A target effective hole mass among crystals that contain tin

Which of 8 crystals that contain tin has an effective hole mass of 1.064 mₑ, within 0.030 mₑ? The effective hole mass is calculated with LDA (VWN) in FLEUR for one candidate at a time. Prior to the calculations, PBE+D3(BJ) was used to relax the crystal structures.

Values of the minimum direct gap for all candidates are available from earlier calculations and appear below.

```
candidate         minimum direct gap (eV)
Sn3Se4S2 (R3)                       0.743
ZnSnO2 (I4mm)                       1.227
SnPbO2 (P4mm)                       1.732
SiSn3S8 (P-3m1)                     1.230
Sn3SeS5 (P3m1)                      1.000
HgSnS3 (R-3)                        0.378
CdSnS2 (R3m)                        0.662
ZrSnSe2S2 (P3m1)                    1.031
```

For crystals that contain tin, earlier results indicate that the effective hole mass is mostly larger where the minimum direct gap is larger. The search uses this as a guide.

First comes ZrSnSe2S2, with an effective hole mass of 0.294 mₑ. That is too low, so a crystal with a larger minimum direct gap comes next: SnPbO2, whose minimum direct gap is 1.732 eV. It gives 2.221 mₑ. By a linear estimate from the last two results, the target corresponds to a minimum direct gap of about 1.311 eV. The closest remaining candidate, SiSn3S8 at 1.230 eV, gives 1.000 mₑ. The search ends here without a suitable crystal. Its guiding rule, applied to the results obtained so far, points to a minimum direct gap between 1.230 eV and 1.732 eV, yet no remaining candidate lies in this interval. Closest was SiSn3S8, with 1.000 mₑ.